This section searches for the biaxial strain in the (0001) plane that brings the density of AlInCu2O4 (P-3m1) to 5.77 g/cm³, to within 0.01 g/cm³, using SevenNet-0+D3(BJ) calculations in SevenNet 0.13.0. Only the settings -1.6, -0.8, 0, +0.8 and +1.6 % are available for runs.

Starting at +1.6 %, the calculation gives 5.70 g/cm³. It is known that stretching a crystal usually lowers its density. As the value obtained so far is too low, the search moves to +0.8 %, and the result there is 5.77 g/cm³. The target, 5.77 g/cm³, is reached within the tolerance, so the search ends.